Search for a target net spin moment per atom among crystals of space group Pmmm that contain palladium

The target was a net spin moment per atom of 0.557 μB, within 0.040 μB, and the candidates were 14 crystals of space group Pmmm that contain palladium. I calculated them one at a time with PBE in VASP. Earlier calculations had given the density of states near the Fermi level for every candidate, listed below.

```json
[
  {"candidate": "FeNiPdRh", "DOS within 0.2 eV of the Fermi level (states/eV per atom)": 0.8},
  {"candidate": "Fe2Co3Pd3", "DOS within 0.2 eV of the Fermi level (states/eV per atom)": 0.9},
  {"candidate": "Ni2PdPt", "DOS within 0.2 eV of the Fermi level (states/eV per atom)": 1.5},
  {"candidate": "FeCoPd2", "DOS within 0.2 eV of the Fermi level (states/eV per atom)": 1.0},
  {"candidate": "Ni3Pd", "DOS within 0.2 eV of the Fermi level (states/eV per atom)": 1.7},
  {"candidate": "MnFePd5Pt", "DOS within 0.2 eV of the Fermi level (states/eV per atom)": 0.8},
  {"candidate": "MnCuPd2", "DOS within 0.2 eV of the Fermi level (states/eV per atom)": 0.4},
  {"candidate": "MnCoNiPd", "DOS within 0.2 eV of the Fermi level (states/eV per atom)": 1.1},
  {"candidate": "MnZnPd2", "DOS within 0.2 eV of the Fermi level (states/eV per atom)": 0.3},
  {"candidate": "MnPd2Ru", "DOS within 0.2 eV of the Fermi level (states/eV per atom)": 1.1},
  {"candidate": "Co2NiPd", "DOS within 0.2 eV of the Fermi level (states/eV per atom)": 1.2},
  {"candidate": "NiPdPt2", "DOS within 0.2 eV of the Fermi level (states/eV per atom)": 1.6},
  {"candidate": "CoNiPdRu", "DOS within 0.2 eV of the Fermi level (states/eV per atom)": 1.3},
  {"candidate": "MnFeNiPd", "DOS within 0.2 eV of the Fermi level (states/eV per atom)": 1.0}
]
```

Earlier results for crystals of space group Pmmm that contain palladium showed that those with a higher density of states near the Fermi level mostly had a smaller net spin moment per atom, so I used that to guide the choice.

The search began with Fe2Co3Pd3, for which I got 1.506 μB. Too high, so I moved to a higher density of states near the Fermi level and tried Ni3Pd, whose density of states near the Fermi level is 1.7 states/eV per atom. The result was 0.584 μB. That matched the target of 0.557 μB within the tolerance, which made this crystal the answer.